**Setting the mean nearest-neighbour distance of RbBiO3 (cubic perovskite) through the choice of strain along [110] under uniaxial stress**

The aim is the strain along [110] under uniaxial stress that brings the mean nearest-neighbour distance of RbBiO3 (cubic perovskite) to 2.2937 Å, within 0.0010 Å. Calculations with PBEsol in VASP answer this. The accessible settings are limited to -2.4, -1.6, -0.8 and 0 %.

A first run at 0 % gives 2.3051 Å.

Because stretching a crystal usually moves its atoms apart, a value that is too high calls for -1.6 %. This gives 2.2901 Å.

Between -1.6 % and 0 % the result must pass the target, so we run at -0.8 % in between, obtaining 2.2975 Å.

Between the neighbouring settings -1.6 % and -0.8 % the result passes the target of 2.2937 Å, yet neither run is within tolerance. The nearest result is 2.2901 Å, from -1.6 %. Interpolating linearly gives about -1.21 % for the target.